The task: find the biaxial strain in the (0001) plane at which PbIBr (R3m) has a mean nearest-neighbour distance of 3.1845 Å, within 0.0010 Å. We use optB88-vdW in CP2K for each run. Only a fixed set of settings can be run: -1.2, 0, +1.2 and +2.4 %.

We start at 0 %. The result is 3.1679 Å. The last value was too low. Since stretching a crystal usually moves its atoms apart, the right move is toward +2.4 %. The result there is 3.1844 Å. This is close enough to the target of 3.1845 Å, and we stop after two runs.